**On the biaxial strain in the (001) plane needed for a given volume per atom in Al8Ni5Cu2Ir (Cmmm)**

Calculations with SevenNet-l3i5 in SevenNet are used to find at which biaxial strain in the (001) plane the volume per atom of Al8Ni5Cu2Ir (Cmmm) comes to 12.703 Å³, within 0.020 Å³. Runs could be performed at -1, 0, +1 and +2 % and at no other settings.

A first calculation at +2 % gives 12.817 Å³. Here the value was too high, and stretching a crystal usually gives it more volume. The next setting chosen on that basis was 0 %, giving 12.573 Å³. On a straight line through the two latest results, the target falls at about +1.1 %, and the run at +1 %, the nearest available setting, gives 12.694 Å³. That result is within the tolerance, and no further runs were needed.